### The pressure at which MoC (P6_3/mmc) reaches a target mean nearest-neighbour distance

To find where the mean nearest-neighbour distance of MoC (P6_3/mmc) equals 2.1693 Å within 0.0010 Å, we vary the pressure and calculate each setting with HSE06 in the unnamed code. We compute this quantity only at 0, 4, 8 and 12 GPa.

A first calculation at 0 GPa gives 2.1770 Å.

With the current value too high, we turn to 8 GPa, because pressure usually brings the atoms closer together. This run yields 2.1629 Å.

The straight line through the two most recent points crosses the target at roughly 4.4 GPa. Running at 4 GPa, as close as the settings allow, gives 2.1698 Å.

This run satisfies the tolerance and completes the search.

The table below lists all runs described above in the order in which we performed them.

| pressure (GPa) | mean nearest-neighbour distance (Å) |
|---|---|
| 0 | 2.1770 |
| 8 | 2.1629 |
| 4 | 2.1698 |